Suppose we need the density of ZnCdO2 (R3m) to be 6.26 g/cm³, to within 0.02 g/cm³. At which pressure does that happen? Calculations with PBEsol in VASP 6.6.1 can tell us. Before you choose, check which settings are available. The calculations exist only for 0, 2, 4, 6 and 8 GPa.

To begin, a run at 6 GPa yields 6.56 g/cm³. So far the value is too high. Since pressure raises the density, the next setting should lie on the side this points to, so we try 2 GPa. It gives 6.36 g/cm³. From the last two runs, a linear estimate puts the target at roughly 0.0 GPa. We take 0 GPa, the nearest available setting, and obtain 6.26 g/cm³. Since this lies within the tolerance, no further runs are needed.

The table below lists every run described above, in the order in which it was made.

| pressure (GPa) | density (g/cm³) |
|---|---|
| 6 | 6.56 |
| 2 | 6.36 |
| 0 | 6.26 |